At which biaxial strain in the (0001) plane does Sb2TeSe2 (R3m) attain a volume per atom of 28.129 Å³ (tolerance 0.040 Å³)? This is addressed with PBE+D3(BJ) calculations performed in VASP. Calculations are available only at the following settings: -1, 0, +1 and +2 %.

The first setting, 0 %, yields 27.848 Å³. The current value is too low. Since stretching a crystal usually gives it more volume, the next run uses +2 % and gives 28.345 Å³.

A linear fit to the two most recent results places the target near +1.1 %. At +1 %, the nearest setting available, the result is 28.101 Å³. The target of 28.129 Å³ is thus reached within tolerance after three runs.

All runs described above are listed below in the order performed.

```
strain (%),volume per atom (Å³)
0,27.848
2,28.345
1,28.101
```